The aim is a crystal with a shear modulus of 12.8 GPa, within 2.0 GPa, chosen from 11 crystals that contain aluminium. Candidates are calculated one by one with PET-OMAD-S in UPET 0.3.1.

I start from the formation energy of the candidates, which is known from earlier calculations:

| candidate | structure | formation energy (eV/atom) |
|---|---|---|
| AlCu6Ge | Pmm2 | -0.1210 |
| TiAlAg2 | P4mm | -0.1651 |
| Al5Tl2 | C2/m | 0.1472 |
| YAlGaN3 | Cm | -1.2211 |
| TiTaAl8 | P2/m | -0.0877 |
| AlGa3In2Sb6 | P31m | -0.0918 |
| AlGaInAs3 | Cm | -0.3049 |
| Sc4Al3InN8 | P2/m | -1.4003 |
| AlGa4P5 | I-4m2 | -0.4345 |
| Al2CuAgS4 | I-42m | -0.7705 |
| Al2Ga3Sb3P2 | R3m | -0.2321 |

Among crystals that contain aluminium, a higher formation energy has mostly gone with a lower shear modulus in earlier results, so I let that steer the search.

1. To begin, I calculate AlGa4P5 and obtain a shear modulus of 44.1 GPa.
2. That is too high, so I turn to a crystal with a higher formation energy: TiTaAl8, at -0.0877 eV/atom. It gives 47.0 GPa.
3. With TiTaAl8 the value went the wrong way, contrary to the rule of thumb. Clearly the formation energy does not decide everything, and the search continues. Since the value lies above the target, I choose a crystal with a higher formation energy. This is Al5Tl2 (0.1472 eV/atom), which gives 12.7 GPa.

This is close enough to the target of 12.8 GPa, so I stop here with this crystal after three runs.